Setting biaxial strain in the (0001) plane for a target volume per atom in LuGa2InO6 (P-3m1)

The question is at which biaxial strain in the (0001) plane the volume per atom of LuGa2InO6 (P-3m1) reaches 11.719 Å³, within 0.020 Å³. Calculations with PET-OMat-S in UPET 0.3.1 answer it. Only the settings -3, -2, -1 and 0 % are available for runs.

Starting at 0 % gives a value of 12.085 Å³. It is known that stretching a crystal usually gives it more volume. The value reached so far is too high. The next run therefore uses -1 %. Its result is 11.971 Å³. By a linear estimate, the target lies near -3.2 %. The next run uses -3 %, which is nearest. It gives 11.723 Å³. This value counts as a match for the target of 11.719 Å³. The search ends here.